Which of the crystals that contain chromium has the wanted maximum atomic spin moment?

We have 12 crystals that contain chromium and want one with a maximum atomic spin moment of 2.458 μB, within 0.050 μB. The maximum atomic spin moment is calculated for one candidate at a time, with PBE using GPAW. For each candidate, the volume per atom is known from earlier calculations:

```
candidate  structure  volume per atom (Å³)
MnCrSe2        P-3m1                 18.43
Cr2HF          P-4m2                 10.66
Mn3Cr3Bi2      P-6m2                 15.67
ZrCrF6         Fm-3m                 17.44
CrAu4           I4/m                 17.60
KCrSe2          R-3m                 23.82
MnCrTe2          R3m                 31.18
TiCr3N4        Pm-3m                  9.15
MnCrAs2        P-3m1                 16.07
VCrCl2F6       Fm-3m                 12.91
MgCr4Se8         R3m                 21.40
ZnCrSeS           Cm                 21.75
```

Earlier results for crystals that contain chromium show that those with a larger volume per atom mostly have a larger maximum atomic spin moment, and this guides the choice of candidates. The first candidate is VCrCl2F6, with a maximum atomic spin moment of 3.020 μB. Too high. TiCr3N4, with a smaller volume per atom of 9.15 Å³, comes next. It yields 2.431 μB. This crystal therefore meets the target, and the search stops after two runs.